Finding the right biaxial strain in the (001) plane for the volume per atom of TiMoTe4 (P4/mmm)

Our aim was to tune the biaxial strain in the (001) plane until the volume per atom of TiMoTe4 (P4/mmm) came within 0.030 Å³ of 24.786 Å³. All runs were done in GPAW with PBEsol. The calculations could be done at -1.5, -0.75, 0, +0.75 and +1.5 % only.

The run at 0 % comes out at 24.944 Å³. Our current value is too high. From physics we expect that stretching a crystal usually gives it more volume. Following that, we chose -0.75 %, and it gave 24.802 Å³. This is close enough to 24.786 Å³, and we are done after two runs.